For BAs (zinc blende), the biaxial strain in the (001) plane is varied until the band gap reaches 1.418 eV within 0.020 eV, with each run calculated by mBJ in VASP. The crystal structures had been relaxed with PBEsol before these calculations. The choice is limited to 0, +0.75, +1.5 and +2.25 %, because runs were possible only at these settings.

Starting at 0 % gives a value of 1.747 eV.

With the first run at the limit of the range and its value too high, only the settings on the far side were left to try. +1.5 % came next and gave 1.431 eV. The result lies close enough to 1.418 eV to count as a match, and the search stopped here.